# Selecting from crystals that contain tellurium by Debye temperature

Of 10 crystals that contain tellurium, the aim was to identify one with a Debye temperature of 203.66 K, to within 2.00 K. The Debye temperature was obtained with rev-vdW-DF2 in VASP 6.6.1, candidate by candidate. For each candidate, the volume per atom from earlier calculations is collected in the table below.

```
candidate,volume per atom (Å³)
KNaAl2Te4 (I422),30.30
Sn3Te2Se (P-3m1),30.57
HfTe2 (Pa-3),29.45
Sn2TeSe (P4/mmm),29.95
Ge3Te2Se (P3m1),25.97
Cd2TeSe (P4/mmm),25.72
Pb2TeSe (P4/mmm),32.12
Ge2TeSe (P4/mmm),24.73
TiTe2 (Pa-3),26.34
Sb2TeSe2 (C2/m),29.01
```

In selecting candidates, I relied on the trend found earlier for crystals that contain tellurium: those with a larger volume per atom mostly showed a lower Debye temperature.

The calculation for TiTe2, the first candidate, gave 225.98 K. The value exceeded the target, and Sb2TeSe2, whose volume per atom of 29.01 Å³ was larger, was calculated next. It gave 204.29 K. The search therefore ended with this crystal, which came within the tolerance of the target.